For ZnAl2SnN4 (Pm), the question was at which biaxial strain in the (001) plane its mean nearest-neighbour distance would equal 1.9187 Å, to within 0.0010 Å. Runs with LDA in SIESTA 5.4.2 were made to answer it. Runs were possible at -1, 0, +1 and +2 % and at no intermediate or further settings.

The first value obtained, at 0 %, was 1.9108 Å. The value so far was too low. Since stretching a crystal usually moves its atoms apart, the next run used +1 %, which gave 1.9184 Å. The search was therefore finished, having reached 1.9187 Å within the tolerance.